Among 12 crystals that contain tin, we look for a bulk modulus of 65.4 GPa, within 5.0 GPa, and run PBEsol in the unnamed plane-wave code on one candidate at a time.

From earlier calculations, the volume per atom of each candidate is known:

| candidate | structure | volume per atom (Å³) |
|---|---|---|
| SiSn | Imm2 | 26.791 |
| Mg4Si3SnN8 | P3m1 | 11.562 |
| SnC | rock salt | 13.336 |
| Nb2SnC | P6_3/mmc | 15.549 |
| SiGe4SnN8 | R3m | 10.207 |
| PtSnO2 | R-3m | 14.488 |
| TiSiGeSnO8 | P1 | 18.748 |
| Si2Ge3Sn | P3m1 | 23.555 |
| SnP | rock salt | 20.966 |
| IrSn | P6/mmm | 19.591 |
| CaCuAuSn2 | P2/c | 22.362 |
| CuAg2Sn3 | R-3c | 21.130 |

The choice follows a trend in earlier results for crystals that contain tin: a larger volume per atom usually comes with a lower bulk modulus. The first candidate is SnP, and its bulk modulus comes out as 83.7 GPa. The result exceeds the target. We therefore pick CaCuAuSn2, whose volume per atom is larger at 22.362 Å³, and obtain 70.2 GPa. This crystal is the one the search looks for, so it ends here.